# Finding a target electron affinity for Ge (P6_3/mmc) by varying the thickness of a hydrogen-capped film with (11-20) faces

Here we search for the thickness of a hydrogen-capped film with (11-20) faces that gives Ge (P6_3/mmc) an electron affinity of 3.086 eV, with a tolerance of 0.030 eV, by running PBEsol calculations in Quantum ESPRESSO 7.5. Runs are available at 4, 6, 8 and 10 Å and at no other settings.

Our starting point is 4 Å, which gives 2.728 eV. The value from the first run, made at the end of the range, is too low. The remaining settings all lie on one side, so 8 Å comes next. It yields 3.268 eV.

One result at 4 Å is on one side of the target and one at 8 Å on the other, so we try 6 Å in between and get 3.075 eV. This result is close enough to the target, so the search stops after three runs.